Among 11 crystals of space group Cm, one with a shear modulus of 19 GPa is sought. The tolerance is 3 GPa. Calculations use PET-OMat-S in UPET 0.3.1 and cover one candidate per run.

For each candidate, the mean nearest-neighbour distance was calculated earlier. The table below collects these values.

```
candidate,mean nearest-neighbour distance (Å)
Al5In2Sb5P2,2.57
Al2Ga2InAs2P3,2.43
BiSb3Te3Se3,2.91
SrMg2Al2,2.89
Si5Sn2C3,2.03
ZrTi3CrN5,2.07
Al3As2P,2.42
NiPt3W,2.68
GaIn3Sb4,2.79
TaAl2Co3,2.47
Si7C5,1.78
```

Guide for the search: earlier results for crystals of space group Cm. In these, the shear modulus is mostly lower where the mean nearest-neighbour distance is larger. The first calculation is for TaAl2Co3. The result is 62 GPa. The value lies above the target. So the next candidate should have a larger mean nearest-neighbour distance. SrMg2Al2 is chosen, at 2.89 Å. Its result is 20 GPa. This crystal is the one sought. The search ends after two runs.